# Screening crystals that contain gallium by band gap

The question now is which of 13 crystals that contain gallium has a band gap of 0.409 eV, to within 0.100 eV. I calculate the band gap with r2SCAN in the unnamed code, one candidate at a time.

Each candidate comes with a known mean atomic mass, given in this table.

```
candidate       structure  mean atomic mass (u)
Al2GaInSbP3            P1                  56.6
Ga3InBSb5             R3m                  94.4
Mg6Zn2GaN          P4/mmm                  36.0
ScGa3O6                Cm                  35.0
Al2GaInO6           P-6m2                  33.5
GaGeSbTe4           I-4m2                 110.6
Ga2InAs3             P3m1                  79.8
Ga3In5Ir4           P-43m                 129.3
AlGaIn2N4             R3m                  47.8
Lu2GaP3             P-6m2                  85.4
Lu3ScAl2Ga2O12         R3                  47.8
Al4GaInAs2P4           C2                  47.2
KNaGa2Te4            I422                  89.0
```

Earlier results for crystals that contain gallium show that those with a higher mean atomic mass mostly have a smaller band gap. I use this to guide my choice.

My first choice is Al4GaInAs2P4, with a result of 1.763 eV.

Since the value lies above the target, I choose a crystal with a higher mean atomic mass. This is Ga2InAs3 (79.8 u), which gives 0.292 eV.

The value falls short, so I look for a lower mean atomic mass and pick Al2GaInSbP3, at 56.6 u. Its result is 1.067 eV.

Let me sum up where the search stands after three runs. Judging by the results and the rule I followed, the mean atomic mass I need lies between 56.6 u and 79.8 u. No candidate left untried has a mean atomic mass in that window. The best I found was 0.292 eV, for Ga2InAs3.